# Finding a crystal with a chosen density among crystals of space group P4/mmm

Out of 12 crystals of space group P4/mmm, we look for one with a density of 6.96 g/cm³, within 0.20 g/cm³, and compute the density one candidate at a time with AM05 in VASP. The table gives the mean atomic mass of each candidate, which we know from the start:

\begin{tabular}{lr}
\hline
candidate & mean atomic mass (u) \\
\hline
TiNbAl2Ni4 & 53.7 \\
CoPt & 127.0 \\
Li2MgHg & 59.7 \\
In2Pd & 112.0 \\
ZnCdO2 & 52.4 \\
Ba2HfNbO6 & 64.2 \\
ZrHfN2 & 74.4 \\
In2Cu & 97.7 \\
Ba2SnPbO6 & 69.7 \\
FeNi5PdRe & 80.2 \\
TaNb & 136.9 \\
NbAlRu2 & 80.5 \\
\hline
\end{tabular}

If we look at earlier results for crystals of space group P4/mmm, a higher mean atomic mass mostly comes with a higher density. We choose the next candidate with that in mind.

1. We start with TaNb, and its density comes out at 12.65 g/cm³.
2. That is too high, so we pick a crystal with a lower mean atomic mass: NbAlRu2, at 80.5 u, which gives 9.34 g/cm³.
3. Since we're above the target, we try TiNbAl2Ni4, with its lower mean atomic mass of 53.7 u. It gives 7.03 g/cm³.

The calculation for TiNbAl2Ni4 gives 7.03 g/cm³, and that meets the target.